Crystals that contain tin: looking for a given formation energy

Out of 8 crystals that contain tin, we want one whose formation energy comes to -0.38 eV/atom, with a tolerance of 0.07 eV/atom. The formation energy is computed with MACE-MPA-0 in MACE, one candidate after another. Here are the mean nearest-neighbour distances of the candidates, all from earlier calculations.

| candidate | structure | mean nearest-neighbour distance (Å) |
|---|---|---|
| Ti3Mn3Sn2 | P-6m2 | 2.751 |
| Si4GeSn | P3m1 | 2.426 |
| Sc2CoSn | P4/mmm | 2.810 |
| Ni2Pd4GeSn2 | Pm | 2.496 |
| SiGeSn2O8 | P-1 | 1.871 |
| SnPbBiSbCl2O4 | Amm2 | 2.413 |
| SrMgZrSnO6 | I-4 | 2.148 |
| Sn4Te2SeS | P2/m | 3.034 |

Earlier results for crystals that contain tin show that those with a larger mean nearest-neighbour distance mostly have a higher formation energy. We use this to guide the choice.

We start with Ti3Mn3Sn2, which gives -0.12 eV/atom.

Too high. We pick Ni2Pd4GeSn2, whose mean nearest-neighbour distance is smaller at 2.496 Å, and obtain -0.39 eV/atom.

This crystal meets the target of -0.38 eV/atom within the tolerance, so we stop after two runs.